## Searching crystals that contain sulfur for a target volume per atom

The search covers 13 crystals that contain sulfur and looks for a volume per atom of 18.477 Å³ ± 0.500 Å³. Each candidate gets its own PBEsol calculation in the unnamed code. The mean atomic mass of each candidate, known beforehand, appears below.

```
candidate,mean atomic mass (u)
InAgSeS (R3m),83.4
HfWS4 (Imma),81.8
BaSrNi2S6 (P-3m1),53.5
La3Sb2S (P-3m1),115.4
Ga4SiGeS2 (I-4),55.5
CsErSe3S (Aem2),94.9
Cd5Se2S3 (I-4m2),81.6
LiVS2 (R-3m),30.5
Sc2AsS (R-3m),49.2
Hg2SeS (Cm),128.1
ZnCu2SiSe2S2 (C2),55.3
NiS (NiAs type),45.4
Cu4Bi3SbS8 (Pm),78.7
```

For crystals that contain sulfur, earlier results link a higher mean atomic mass to a larger volume per atom in most cases. The search uses this to pick candidates. For BaSrNi2S6, the first candidate, the calculation gives 19.863 Å³. The value is too high. Next comes NiS, with a lower mean atomic mass of 45.4 u, and it gives 12.738 Å³. The last two results, joined by a straight line, call for a mean atomic mass near 51.9 u. Among the candidates left, Sc2AsS at 49.2 u comes nearest and gives 18.438 Å³. This crystal meets the target of 18.477 Å³. The search ends after three runs.